## Reaching a set mean nearest-neighbour distance in OsO2 (rutile) by varying the biaxial strain in the (110) plane

I looked for the biaxial strain in the (110) plane at which the mean nearest-neighbour distance of OsO2 (rutile) hits 1.9226 Å (tolerance 0.0020 Å), using PBEsol in VASP 6.6.1. Runs are only available at -4.5, -3, -1.5 and 0 %.

Starting at 0 %: 1.9529 Å. So far the result is too high. Because stretching a crystal usually moves its atoms apart, the setting moves to -3 %, which gives 1.9240 Å. That is close enough, so the search stops after two runs.